**Tuning the density of ScInCdO4 (Imma) by strain along [100] under uniaxial stress**

Calculations with MACE-MPA-0, performed in MACE, are used to determine the strain along [100] under uniaxial stress at which ScInCdO4 (Imma) attains a density of 5.74 g/cm³, within 0.01 g/cm³. Results may be obtained at -3, -1.5, 0, +1.5 and +3 %, but not at intermediate or other settings.

The first run, at +1.5 %, gives 5.69 g/cm³. At this stage the result was too low. It is known that stretching a crystal usually lowers its density. Accordingly, the search moved to 0 %, where the calculated value was 5.72 g/cm³. Drawing a straight line through the two latest results gives about −1.0 % for the target. The run is made at −1.5 %, the nearest available setting, and yields 5.75 g/cm³. As this is within the tolerance of the target value, no further runs were made. The search required three runs.